Which biaxial strain in the (0001) plane brings the volume per atom of AlGaPN (P3m1) to 15.490 Å³, within 0.050 Å³? PBE calculations in GPAW are made at several settings to find out. The available settings are limited to -2, -1, 0, +1 and +2 %.

The run at 0 % comes first and gives 15.728 Å³.

So far the value was too high. The next setting, −1 %, lies on the side indicated by the fact that stretching a crystal usually gives it more volume. Its result was 15.490 Å³. The target of 15.490 Å³ is met within the tolerance, and the search is complete.